Which of 10 crystals that contain aluminium has a minimum direct gap of 0.96 eV, within 0.10 eV? The minimum direct gap is calculated with PBE in GPAW, one candidate at a time. For each candidate, previous calculations provide the formation energy, as shown below.

\begin{tabular}{lr}
\hline
candidate & formation energy (eV/atom) \\
\hline
Al2CdS4 (I-4) & -0.9841 \\
AlAsO4 (P3\_121) & -1.9090 \\
Al3Ga3Fe2 (P2/m) & -0.2759 \\
ScAlO3 (R3c) & -3.1999 \\
AlIn3P4 (Amm2) & -0.3347 \\
Ba2TaAlO6 (P4/mmm) & -2.9089 \\
AlGaS3 (R-3) & -0.7778 \\
NbAlO4 (I4\_1/a) & -2.7275 \\
Sr2TaAlO6 (P4/mmm) & -2.9873 \\
VAlCd4O8 (P2/m) & -1.5712 \\
\hline
\end{tabular}

Earlier results for crystals that contain aluminium show that those with a higher formation energy mostly have a smaller minimum direct gap. This guides the choice of candidates.

First, Sr2TaAlO6 is calculated, giving 1.72 eV. As the value is above the target, NbAlO4 is tried next, having a higher formation energy (-2.7275 eV/atom). It yields 3.04 eV. The result for NbAlO4 does not follow the rule of thumb and lies further from the target. Factors other than the formation energy must matter, so the search is continued. Since the result is too high, Al2CdS4 is chosen next for its higher formation energy of -0.9841 eV/atom. The result is 2.78 eV. Since the result is too high, Al3Ga3Fe2 is chosen next for its higher formation energy of -0.2759 eV/atom. The result is 0.63 eV. The last two results, joined by a straight line, point to a formation energy near -0.3846 eV/atom. The closest remaining candidate, AlIn3P4 (-0.3347 eV/atom), gives 0.93 eV. The crystal therefore meets the requirement, and the search stops after five runs.